At which biaxial strain in the (010) plane does the density of Hf3NiSi4 (Pm) reach 9.082 g/cm³, within 0.010 g/cm³? Calculations with PBEsol in VASP answer this. Calculations are available only at the following settings: 0, +0.75, +1.5 and +2.25 %.

At 0 %, the result is 9.290 g/cm³. The value so far is too high. Since stretching a crystal usually lowers its density, the next run moves to +1.5 %, which gives 9.145 g/cm³. The linear estimate from the last two runs is about +2.15 %. We take +2.25 %, the nearest setting available, and obtain 9.080 g/cm³. Here the result meets the tolerance, and the search ends.